Which of 9 crystals that contain phosphorus has a minimum direct gap of 2.08 eV, within 0.10 eV? The minimum direct gap is calculated for one candidate at a time. The calculations use rSCAN in GPAW. The table below shows the known mean atomic mass of each candidate.

| candidate | structure | mean atomic mass (u) |
|---|---|---|
| In3AsP2 | P3m1 | 80.2 |
| B3AsP2 | P3m1 | 28.2 |
| Ga3AsP2 | P3m1 | 57.7 |
| Al4As3P | P-43m | 45.5 |
| Zn2PI | P3m1 | 72.2 |
| AlInP2 | P3m1 | 50.9 |
| In2AsP | P-4m2 | 83.9 |
| Al3AsP2 | P3m1 | 36.3 |
| In4As3P | P-43m | 89.4 |

The choice is guided by earlier results. In crystals that contain phosphorus, the mean atomic mass and the minimum direct gap mostly move in opposite directions. A higher mean atomic mass points to a smaller minimum direct gap.

The search begins with In4As3P. The minimum direct gap is 0.29 eV.

The value falls short. So the search moves to a lower mean atomic mass. Next is AlInP2, with 50.9 u. It yields 2.04 eV.

That is close enough to 2.08 eV. So this crystal is the answer. It took two runs.